The task is to pick, from 11 crystals that contain manganese, a crystal whose maximum atomic spin moment is 3.163 μB, give or take 0.100 μB. Each candidate is calculated in turn with PBEsol+SOC, using VASP. The atomic positions and cell shapes come from an earlier relaxation with PBEsol.

The following table gives one value per candidate: its density of states near the Fermi level, as found in earlier calculations.

\begin{tabular}{lrr}
\hline
candidate & structure & DOS within 0.2 eV of the Fermi level (states/eV per atom) \\
\hline
MnCoGe & P6\_3/mmc & 0.792 \\
MnTe & zinc blende & 0.618 \\
Mn3Si & Pm-3n & 1.397 \\
Ti3MnS6 & R-3 & 0.439 \\
CaMn2P2 & P-3m1 & 0.662 \\
MnCo2Pb & Heusler & 0.365 \\
MnS & wurtzite & 0.478 \\
SrMnNiAs2 & I-4m2 & 0.610 \\
MnGaNiRh & Pmmm & 0.410 \\
RbMnP & P4/nmm & 0.824 \\
MnGa4 & Im-3m & 0.446 \\
\hline
\end{tabular}

Earlier results for crystals that contain manganese show that those with a higher density of states near the Fermi level mostly have a smaller maximum atomic spin moment. We can use this to guide our choice among the candidates.

To begin, we calculate MnGa4 and obtain a maximum atomic spin moment of 0.584 μB. Since the value is too low, a crystal with a lower density of states near the Fermi level is chosen next. This is MnCo2Pb, with 0.365 states/eV per atom, and it gives 3.226 μB. That is within the tolerance, which means we have found the crystal we wanted.